# A search among selenium-doped crystals for a wanted substitution energy

There are 11 selenium-doped crystals to choose from. The aim is a substitution energy of 5.1 eV, within 0.2 eV. Candidates are calculated one after the other with PBEsol in the unnamed plane-wave code. We begin with known results. Earlier calculations provide the distance to the site's neighbours of each candidate, as listed below.

| candidate | crystal structure | defect | mean distance to neighbours (Å) |
|---|---|---|---|
| ZrN | rock salt | Se-doped, cell of 54 atoms | 2.519 |
| Ta3NbS8 | – | Se-doped, sheet, cell of 36 atoms | 2.591 |
| HfTaNb2S8 | – | Se-doped, sheet, cell of 36 atoms | 2.588 |
| Zr3HfN4 | C2/m | Se-doped, cell of 32 atoms | 2.518 |
| InSb | Cmcm | Se-doped, cell of 24 atoms | 2.980 |
| Ta2O5 | Cmmm | Se-doped, cell of 42 atoms | 2.589 |
| NbSnS2 | P6_3/mmc | Se-doped, cell of 32 atoms | 2.562 |
| Ti6CN5 | C2/m | Se-doped, cell of 24 atoms | 2.373 |
| CdCu2SiTe4 | I-42m | Se-doped, cell of 32 atoms | 2.468 |
| Ta2W2CN3 | P3m1 | Se-doped, cell of 32 atoms | 2.378 |
| Ti2AlN | P6_3/mmc | Se-doped, cell of 32 atoms | 2.304 |

For selenium-doped crystals, earlier results indicate that the distance to the site's neighbours and the substitution energy tend to move in opposite directions. This informs which candidate to try. We begin with Se-doped Ta3NbS8. The result is 0.4 eV. The value is too low. A smaller distance to the site's neighbours is called for, so Se-doped Ti2AlN comes next (2.304 Å). The result is 5.0 eV. The search is complete after two runs. This is the crystal sought.